## Films that contain zinc: selection by ionisation energy

Among 13 films that contain zinc, one with an ionisation energy of 6.4 eV (tolerance 0.1 eV) is sought. Candidates are calculated one by one using HSE06@PBE in GPAW. The crystal structures were relaxed with r2SCAN beforehand.

Table of band gaps for all candidates, taken from earlier calculations:

```
candidate         crystal structure    film  band gap (eV)
MgZn4S5(100)                   Imm2   7.6 Å           3.78
ZnBeCdSe3(11-20)               P3m1   5.9 Å           2.91
MgZnO2(010)                      Cm   4.9 Å           3.86
ZnSb(001)                      Pbca   4.0 Å           1.28
SrZn2N2(11-20)                P-3m1   3.6 Å           1.39
ZnO(10-10)                 wurtzite   5.7 Å           2.99
ZnIn2Se4(101)                 I-42m  10.2 Å           1.92
ZnS(110)                zinc blende   3.9 Å           4.01
ZnSiAsP(010)                     Cc  11.6 Å           1.44
Zn2SnO4(010)                   Pbam  14.6 Å           3.13
Zn5HgTe6(010)                    Cm   6.5 Å           2.22
Zn3SO2(110)                  Cmc2_1   5.1 Å           3.40
Zn3SeS2(11-20)                 P3m1   7.7 Å           3.35
```

The choice of candidates follows a trend seen earlier for films that contain zinc. Where the band gap is larger, the ionisation energy is mostly higher as well.

Starting with MgZnO2(010), the calculated ionisation energy is 7.0 eV. The value exceeds the target. Next is Zn3SeS2(11-20), which has a smaller band gap (3.35 eV). Result: 6.7 eV. Fitting a straight line to the last two results gives a band gap near 2.84 eV. ZnBeCdSe3(11-20), with 2.91 eV, is closest among those left and returns 6.4 eV. This is the crystal that was looked for, and the search ends.